Calculations with GLLB-SC in GPAW are used to search 11 crystals of space group Fd-3m for a band gap of 4.0 eV, within 0.2 eV. One candidate is calculated at a time. All crystal structures had been relaxed with PBEsol before the present calculations were made.

Known values of the mean atomic mass for the candidates are as follows.

```
candidate  mean atomic mass (u)
SnS2                      60.94
CO2                       14.67
Nb2Cd2O7                  47.51
CsAlO2                    47.97
RbAlO2                    36.11
Si3N4                     20.04
SiO2                      20.03
TiO2                      26.62
Ta2Cd2O7                  63.52
GeO2                      34.88
MgZnSe2                   61.91
```

The selection relies on a trend seen in earlier results for crystals of space group Fd-3m: those with a higher mean atomic mass mostly have a smaller band gap. For GeO2, the first candidate, the calculated band gap is 5.5 eV. The result lies above the target, so Nb2Cd2O7 is taken next because of its higher mean atomic mass of 47.51 u. It gives 4.1 eV. The crystal sought has thus been found after two runs.